**HfWO4 (Cmmm) and biaxial strain in the (001) plane: a step-by-step search for a wanted in-plane stress**

Suppose we want the in-plane stress of HfWO4 (Cmmm) to be -6.75 GPa, within 0.70 GPa. At which biaxial strain in the (001) plane does this happen? We find out through calculations with PBE, run in VASP. Only -2.4, -1.2, +1.2 and +2.4 % are available as settings for the runs, and any answer must be chosen from among them.

We begin with a first run at +2.4 %, which gives 7.20 GPa. Since the result so far is too high and since more stretching needs more tensile stress, the sensible next step is +1.2 %. Running it gives 3.58 GPa. Using a straight line through the last two points, we estimate that the target lies at about -2.2 %. The run at -2.4 %, the nearest available setting, yields -7.14 GPa. The result lies within the tolerance, which means the search is finished. Reaching -6.75 GPa took three runs.